AlInAs2 (Cm): finding the share of As replaced by P that gives a chosen lattice parameter a

For AlInAs2 (Cm) I wanted the share of As replaced by P at which the lattice parameter a reaches 20.82 Å, within 0.04 Å. I searched for it with PBEsol calculations in VASP 6.6.1. The available settings are 0, 16.7, 50, 83.3 and 100 %. No runs are possible between or beyond these values.

I began with a run at 16.7 % and got 21.43 Å. The value is too high, and one run alone does not show the direction. A second run at 50 % gave 21.19 Å. That moved toward the target without reaching it. I continued to 83.3 % and got 20.90 Å. Following a straight line through the last two runs leads to about 92 %. The nearest available setting, 100 %, gave 20.80 Å. Since this lies within the tolerance, no further runs were needed. The search took four runs in total.

For reference, here are all of these runs in the order they were carried out.

| share replaced (%) | a (Å) |
|---|---|
| 16.7 | 21.43 |
| 50 | 21.19 |
| 83.3 | 20.90 |
| 100 | 20.80 |